## Identification of a crystal with a specified band gap among crystals that contain sulfur

This record covers a search among 12 crystals that contain sulfur for a band gap of 0.988 eV within 0.100 eV. The band gap of each candidate was calculated individually, using HSE06@PBE in GPAW. Structural relaxation had been done separately, with PBEsol.

The mean atomic mass was known for each candidate in advance:

| candidate | structure | mean atomic mass (u) |
|---|---|---|
| Mg2Zn2Te3S | Pm | 74.3 |
| Ge2SeS | C2/m | 64.1 |
| Nb2ZnCdS7 | C2 | 53.5 |
| NaYSO | P3m1 | 40.0 |
| Mg4Se3S | Cc | 45.8 |
| CdPb2SeS2 | P-3m1 | 111.7 |
| Ba3SO2 | I4/mmm | 79.3 |
| LiNbS2 | P6_3/mmc | 41.0 |
| BPS4 | I-4 | 28.3 |
| Na2H2SO | Pm | 16.0 |
| Be3Te2S | Cc | 52.4 |
| HfSnS4 | Imma | 70.9 |

Earlier results for crystals that contain sulfur showed that those with a higher mean atomic mass mostly had a smaller band gap. This trend was used to choose the next candidate.

The initial candidate, Ba3SO2, yielded a band gap of 3.120 eV. Too high. The next candidate, CdPb2SeS2, had a higher mean atomic mass (111.7 u) and gave 1.013 eV. This crystal fulfilled the target, 0.988 eV, and the search ended after two runs.